**The mean nearest-neighbour distance of crystals of four elements and the search for a target value**

Which of 11 crystals of four elements has a mean nearest-neighbour distance of 2.151 Å, within 0.030 Å? The mean nearest-neighbour distance is calculated with LDA in Quantum ESPRESSO 7.5, one candidate at a time.

The table gives the known mean atomic mass for every candidate.

| candidate | mean atomic mass (u) |
|---|---|
| Ga3InSb2As2 (Amm2) | 90 |
| In2BAs2P (I-4m2) | 70 |
| Sr2HfPbO6 (Fm-3m) | 66 |
| HfTiNbN3 (P3m1) | 60 |
| LaYAl2O6 (R32) | 38 |
| VCd2AsO7 (Cm) | 42 |
| Al3In3Sb5P (P3m1) | 89 |
| Y2ScAlN4 (Cmmm) | 38 |
| MnNiPdPt (Pmmm) | 104 |
| CdHgSeS (P3m1) | 106 |
| BaAuSi2Ge (I4mm) | 93 |

For crystals of four elements, earlier results link a higher mean atomic mass mostly to a larger mean nearest-neighbour distance. The next candidate is picked accordingly. The first run, for BaAuSi2Ge, gives 2.682 Å. To come down, the search turns to a lower mean atomic mass: VCd2AsO7 (mean atomic mass 42 u) yields 1.791 Å. Too low, hence In2BAs2P, with mean atomic mass 70 u, which is higher. It gives 2.337 Å. A straight line through the last two results puts the target at a mean atomic mass of about 60 u. Nearest among those left is HfTiNbN3 (60 u), which gives 2.150 Å. The result meets 2.151 Å within the tolerance, and this crystal is the one looked for.